A screen of crystals that contain sulfur by maximum zone-centre phonon frequency without LO shift

Among 14 crystals that contain sulfur, the question is which has a maximum zone-centre phonon frequency without LO shift of 339 cm⁻¹, within 5 cm⁻¹. To answer it, candidates are calculated in turn with PBE+D3(BJ) in the unnamed plane-wave code. The following table collects the volume per atom of the candidates from earlier calculations.

```
candidate,volume per atom (Å³)
ZrSeS (C2/m),23.2
TiPtS4 (P2/m),18.2
WS2 (P6_3/mmc),17.4
Nb2Se3S (P-6m2),20.6
ReWTeS3 (P3m1),18.6
SiSeS (P3m1),19.3
Hf3Se2S4 (P-3m1),22.5
NbReS4 (P-6m2),17.8
TiSnSe2S2 (Pm),22.3
Y2SeS2 (P-3m1),32.1
WMoSe2S2 (Pm),18.6
PtSnS4 (C2/m),20.5
Bi2Sb2Te3S3 (C2/m),28.9
MoSnS4 (P-6m2),19.5
```

Earlier data on crystals that contain sulfur show a tendency that helps here. Those with a larger volume per atom mostly have a lower maximum zone-centre phonon frequency without LO shift, and the next candidate is chosen accordingly. First calculated is WMoSe2S2, and the result is 426 cm⁻¹. Since the result lies above the target, we turn to a crystal with a larger volume per atom. This is ZrSeS, at 23.2 Å³, and it gives 311 cm⁻¹. A linear estimate through the last two results gives a volume per atom of about 22.1 Å³. Next is TiSnSe2S2, with 22.3 Å³, the closest among the remaining candidates. The result is 334 cm⁻¹. This is close enough to 339 cm⁻¹, so this crystal is the answer to the search.